**Which of the crystals of space group P3m1 that contain germanium has the wanted minimum optical phonon frequency**

This entry records a search among 9 crystals of space group P3m1 that contain germanium for a minimum optical phonon frequency of 80 cm⁻¹, within 2 cm⁻¹. I run PET-OMat-S in UPET for one candidate at a time.

Earlier calculations give the following bulk modulus for the candidates:

| candidate | bulk modulus (GPa) |
|---|---|
| Si5Ge7 | 69.2 |
| NiPdGe | 108.3 |
| ZrGeSnC | 85.5 |
| MgGeN2 | 125.4 |
| CaGeP2 | 39.3 |
| Si5Ge3PbC3 | 91.3 |
| Ge6SnPb | 45.5 |
| Ge2SnPb3C2 | 48.8 |
| Si3Ge5Sn3C | 61.0 |

Among crystals of space group P3m1 that contain germanium, a higher bulk modulus has mostly gone with a higher minimum optical phonon frequency in earlier results, so I let that guide which candidate to try.

I start with ZrGeSnC, which gives 48 cm⁻¹.

The result is too low. Next is MgGeN2, whose bulk modulus is higher at 125.4 GPa, and it gives 144 cm⁻¹.

Drawing a straight line through the two most recent results, the target corresponds to a bulk modulus of roughly 98.8 GPa. Of the candidates left, Si5Ge3PbC3 (91.3 GPa) is nearest, and its result is 43 cm⁻¹.

The last two results define a straight line that reaches the target at a bulk modulus of about 103.8 GPa. Of the candidates not yet calculated, NiPdGe (108.3 GPa) is closest, and its result is 81 cm⁻¹.

This is the crystal I was looking for.